Which of 10 crystals of two elements has a mean nearest-neighbour distance of 2.15 Å, within 0.03 Å? Candidates are run in turn with SCAN+rVV10 in VASP. The table below gives the mean atomic mass of every candidate, known in advance.

\begin{tabular}{lrr}
\hline
candidate & structure & mean atomic mass (u) \\
\hline
NiO2 & CdI2 type & 30 \\
HfO2 & rutile & 70 \\
CoCl2 & CdI2 type & 43 \\
IrO2 & rutile & 75 \\
PbO2 & rutile & 80 \\
PdPt2 & I4/mmm & 166 \\
FeO & rock salt & 36 \\
MnCu3 & Cu3Au type & 61 \\
TiS2 & Cm & 37 \\
AgPt2 & I4/mmm & 166 \\
\hline
\end{tabular}

In earlier results for crystals of two elements, mean atomic masses and mean nearest-neighbour distances mostly moved in the same direction: a higher mean atomic mass, a larger mean nearest-neighbour distance. This trend guides the selection here.

The search begins with AgPt2, for which the result is 2.72 Å. This is too high, so a crystal with a lower mean atomic mass is next: IrO2, with 75 u. It gives 1.95 Å. The value falls short of the target. Next is PbO2, which has a higher mean atomic mass (80 u). Result: 2.16 Å. This is the crystal that was looked for, and the search ends.